# The biaxial strain in the (010) plane that gives NiCu8Ag6Pt (Pm) a chosen strain normal to the plane

At which biaxial strain in the (010) plane does the strain normal to the plane of NiCu8Ag6Pt (Pm) reach -1.2 %? A deviation of 0.2 % is allowed. The runs use EAM in LAMMPS. The settings at which a calculation may be performed are restricted to -2.4, -1.2, +1.2 and +2.4 %.

A first calculation at +2.4 % gives -2.1 %. So far the result was too low. It is known that a crystal that is stretched in a plane usually gets thinner across it. That pointed to -1.2 % as the next setting. The run gave 1.3 %.

The last two runs give a straight line. That line hits the target at roughly +1.4 %. So the next run is at +1.2 %. It yields -1.1 %. The value is close enough to the target. No further runs are needed.